Share of Te replaced by Se required for a target lattice parameter a in InBi2SbTe6 (Cm)

The share of Te replaced by Se at which the lattice parameter a of InBi2SbTe6 (Cm) reaches 18.94 Å, within 0.06 Å, is sought by calculations with PBE+D3(BJ) in VASP 6.6.1. Runs are possible only at the following settings: 0, 33.3, 50, 83.3 and 100 %.

The search is started at 50 %, where 19.69 Å is obtained. This is too high, and one run does not show which way to go, so a second run is made at 0 %. It gives 20.11 Å. The last step went the wrong way, so 83.3 %, on the other side, is run next. It gives 19.31 Å. Since the target was approached but not reached, the next run is made further on, at 100 %, giving 18.91 Å. This lies within the tolerance of the target, and the search is stopped here. Interpolation between the runs places exactly 18.94 Å at about 98.7 %.